Question: which of 12 crystals of space group P4/mmm that contain oxygen reaches a minimum direct gap of 3.74 eV, within 0.10 eV? I compute candidates one by one using PBEsol in VASP.

For each candidate, the formation energy is already known from earlier calculations:

| candidate | formation energy (eV/atom) |
|---|---|
| TaAlGe2O6 | -2.0609 |
| Sr3ZrHf2O9 | -3.4355 |
| MgSc2GeO6 | -2.3386 |
| NbInPb2O6 | -1.8065 |
| NaTi2BiO6 | -2.4914 |
| HfTiSn2O6 | -2.4076 |
| KYZr2O6 | -3.1872 |
| HfSn3O6 | -1.9500 |
| LuYAl2O6 | -3.3116 |
| WTeO6 | -1.4916 |
| TaAlPb2O6 | -2.3056 |
| La2YAlO6 | -3.1937 |

Guide for the choice: in earlier results for crystals of space group P4/mmm that contain oxygen, crystals with a higher formation energy have mostly had a smaller minimum direct gap.

1. Starting with NbInPb2O6, I obtain 1.66 eV.
2. The result is below the target. Next is LuYAl2O6, whose formation energy is lower at -3.3116 eV/atom. It gives 3.54 eV.
3. Since the value falls short, I move to a lower formation energy and choose Sr3ZrHf2O9 (-3.4355 eV/atom). The result is 3.73 eV.

It matches the target of 3.74 eV, and I stop after three runs.